Search among films that contain cadmium for a target ionisation energy

This section searches 16 films that contain cadmium for an ionisation energy of 5.212 eV, within 0.060 eV. Calculations are done individually with the unnamed code, using PBE. Values of mean nearest-neighbour distance for each candidate, from earlier calculations, are listed below.

| candidate | crystal structure | film | mean nearest-neighbour distance (Å) |
|---|---|---|---|
| Cd2HgTe2Se(010) | Imm2 | 9.2 Å | 2.7350 |
| ZnCdHgTe3(010) | Imm2 | 4.6 Å | 2.7018 |
| CdAs(001) | Pbca | 8.2 Å | 2.5682 |
| Mg2Cd2TeSe3(11-20) | P3m1 | 11.0 Å | 2.6161 |
| MgZn3Cd2O6(100) | C2 | 10.1 Å | 1.9864 |
| CdPbTe2(11-20) | R-3m | 6.7 Å | 2.9381 |
| Zn3CdS4(11-20) | P3m1 | 7.8 Å | 2.3225 |
| Cd2Hg3Te3Se2(010) | Cm | 4.6 Å | 2.6784 |
| Cd5Se2S3(010) | Cm | 4.3 Å | 2.5060 |
| Be3CdTe2S2(11-20) | R3m | 3.9 Å | 2.1995 |
| CdPbSeS(11-20) | R3m | 4.2 Å | 2.5565 |
| MgCd2O3(11-20) | P3m1 | 7.0 Å | 2.0381 |
| ZnCdTeSe(11-20) | R3m | 15.3 Å | 2.5560 |
| CdHgTeS(11-20) | P3m1 | 6.7 Å | 2.5827 |
| CdSO4(100) | Pmn2_1 | 13.1 Å | 1.6207 |
| Mg2ZnCdO4(010) | Amm2 | 12.0 Å | 1.9825 |

Earlier results show that ionisation energies of films that contain cadmium mostly fall as their mean nearest-neighbour distances rise. The choice of candidates follows this.

1. Starting with CdPbTe2(11-20), the result is 4.621 eV.
2. Too low. Moving to a smaller mean nearest-neighbour distance, the next run is Mg2Cd2TeSe3(11-20) (mean nearest-neighbour distance 2.6161 Å), with a result of 5.764 eV.
3. A straight line through the last two results puts the target at a mean nearest-neighbour distance of about 2.7716 Å. Of the remaining candidates, Cd2HgTe2Se(010) comes nearest (2.7350 Å), and it gives 5.244 eV.

With this result the target of 5.212 eV is met. This is the crystal sought.